### Share of Si replaced by Ge as a control on the bulk modulus of Si (diamond)

Using PET-MAD-S 1.6 in UPET, we look for the share of Si replaced by Ge that brings the bulk modulus of Si (diamond) to 86.1 GPa, within 1.0 GPa. The answer has to come from a fixed set of settings, because runs are possible only at 0, 25, 62.5, 87.5 and 100 %.

A first calculation at 100 % gives 59.8 GPa.
Our first choice is the setting at one end of the range, and the result is too low. Only one side is left to search. We continue with 62.5 %, which gives 75.2 GPa.
A linear estimate from the last two runs points to about 36 %. We run at 25 %, the closest setting we have, and get 82.9 GPa.
The last two runs, joined by a straight line, put the target at about 9 %. We take 0 % as the nearest setting and find 86.7 GPa.
The result matches 86.1 GPa within the tolerance, which ends the search.